At which pressure does the lattice parameter b of Al2Ga4AsP5 (Pmm2) attain 3.8495 Å, within a tolerance of 0.0020 Å? This question is addressed by PBEsol calculations in the unnamed code. In the present work, only the settings 0, 1, 2 and 3 GPa were accessible to calculation.

A first calculation is made at 0 GPa, giving 3.8797 Å. The current value is too high. As pressure usually shortens the lattice parameters, the appropriate next setting is 2 GPa, for which the calculation returned 3.8503 Å. This value lies within the tolerance, and the search therefore ends after two runs.